Among 15 crystals of space group R3m, one with a longitudinal speed of sound of 4.62 km/s, within 0.08 km/s, is to be found. Candidates are calculated one by one with MACE-MPA-0 in MACE.

The following table gives the known mean atomic mass of each candidate.

| candidate | mean atomic mass (u) |
|---|---|
| Mg4CdS5 | 37.0 |
| In4SbP2N | 82.1 |
| B7Sb3P4 | 40.3 |
| Cd4SnTeS4 | 82.4 |
| Li4ZnRh2Pb | 63.3 |
| Al4SbAs2P | 51.3 |
| Ni2CuRu | 70.5 |
| Al2In3P5 | 55.3 |
| CdCuO2 | 52.0 |
| TaGaC2 | 68.7 |
| In5P4N | 71.2 |
| ZrTiSn2O6 | 47.3 |
| AlGaSbAs | 73.3 |
| Sn4S7O | 59.6 |
| TiSbO3 | 43.5 |

Since earlier results for crystals of space group R3m show the longitudinal speed of sound mostly falling as the mean atomic mass rises, we choose candidates with this in mind. For the first candidate, Cd4SnTeS4, we obtain a longitudinal speed of sound of 3.80 km/s. The result is below the target. The next candidate should have a lower mean atomic mass, so we take Ni2CuRu (70.5 u) and obtain 5.80 km/s. From a straight line through the last two results we estimate a mean atomic mass of 77.5 u. The nearest candidate left is AlGaSbAs, with 73.3 u, giving 4.51 km/s. A straight line through the last two results puts the target at a mean atomic mass of about 73.1 u. Of the remaining crystals, In5P4N comes nearest (71.2 u), and it gives 4.75 km/s. After four runs, the search ends without finding the crystal. The rule we followed and the values already computed point to a mean atomic mass somewhere between 71.2 u and 73.3 u. None of the remaining candidates lies in that window. Of all the results, that of AlGaSbAs came closest, at 4.51 km/s.